## Crystals that contain niobium: search for a given formation energy

Among 9 crystals that contain niobium, we looked for a formation energy of -1.4137 eV/atom to within 0.0900 eV/atom, calculating one candidate at a time with PBEsol in VASP 6.6.1. The mean atomic mass was already known for every candidate and is listed below.

```
candidate   structure  mean atomic mass (u)
ZrHf2Nb2N5       Immm                 70.41
NbFe6Ge6       P6/mmm                 66.44
TiNbW2O8         P2/m                 53.04
TaNbAs2            Pc                105.92
TiTaNb2N4        P3m1                 58.83
TiNbN2            P-6                 42.20
Na2NbOsO6         R-3                 42.51
ZrHfTiNbO8       Pmmm                 44.87
NbWC2          P4/mmm                 75.19
```

Earlier results for crystals that contain niobium showed that those with a higher mean atomic mass mostly have a higher formation energy. This guided the choice of candidates.

The search began with TiNbW2O8. Its formation energy was -2.4056 eV/atom. Too low. The next candidate, NbWC2, had a higher mean atomic mass of 75.19 u and came out at -0.2344 eV/atom. A linear estimate gave about 63.16 u for the mean atomic mass. The closest candidate left was NbFe6Ge6, with 66.44 u, and it came out at -0.2540 eV/atom. Since the result was too high, we chose TiTaNb2N4, with a lower mean atomic mass (58.83 u). Its result was -1.4392 eV/atom. So this was the crystal in question, found after four runs.